A value of the biaxial strain in the (111) plane is sought for which NaMnH3 (cubic perovskite) has an in-plane stress of -1.172 GPa, within 0.200 GPa. The in-plane stress is calculated with PBEsol using VASP 6.6.1. The available settings are restricted to -1.5, -0.75, +0.75 and +1.5 %.

The first run, at -1.5 %, gives -1.688 GPa. A value that is too low has been obtained up to this point. Given that more stretching needs more tensile stress, the next run is made at +0.75 %. The result is 0.792 GPa.

From a straight line through the two latest points, the target is expected at about -1.03 %. A run at -0.75 %, the nearest possible setting, gives -0.830 GPa. The search ends without a suitable setting. The neighbouring settings -1.5 % and -0.75 % give results on either side of the target, -1.172 GPa, and both lie outside the tolerance. The nearest result, -0.830 GPa, belongs to -0.75 %. Linear interpolation places the target at about -1.05 %.

The following table lists every run mentioned in the preceding text, in the sequence in which the runs were made.

```
strain (%)  in-plane stress (GPa)
-1.5                       -1.688
0.75                        0.792
-0.75                      -0.830
```